The aim is the biaxial strain in the (0001) plane that brings the density of states near the Fermi level of LaTi2BiO6 (R32) to 0.45 states/eV per atom, within 0.01 states/eV per atom. Calculations with r2SCAN in VASP 6.6.1 answer this. Calculations are available only at -0.8, 0, +0.8 and +1.6 %.

Starting at 0 %, the result is 0.40 states/eV per atom. This is too low, and one run does not show which way to go, so a second run is made at +1.6 %. It gives 0.34 states/eV per atom.

From a straight line through the last two results, the target lies at about -1.33 %. We run at -0.8 %, the nearest setting available, and obtain 0.45 states/eV per atom. The result matches the target of 0.45 states/eV per atom within tolerance, and no further runs are needed.

The table below gives every run in chronological order.

```
strain (%)  DOS within 0.2 eV of the Fermi level (states/eV per atom)
0                                                                0.40
1.6                                                              0.34
-0.8                                                             0.45
```